Finding the biaxial strain in the (001) plane that gives LaNbSi2O8 (I-4m2) a chosen minimum direct gap

For LaNbSi2O8 (I-4m2), we look for the biaxial strain in the (001) plane at which the minimum direct gap equals 2.625 eV within 0.010 eV. Each run uses r2SCAN in GPAW. A relaxation with PBE precedes these calculations and fixes the crystal structures. The setting must come from the list 0, +0.75, +1.5 and +2.25 %, as these are the only values at which a run is possible.

A first calculation at +2.25 % returns 2.496 eV. The search begins at one end of the available settings. The result lies below the target, which points the search inward. The run with +1.5 % follows and gives 2.564 eV. The last two runs, joined by a straight line, point to roughly +0.83 %. We choose +0.75 %, the nearest available setting, and find 2.630 eV. The value falls within the tolerance, which concludes the search.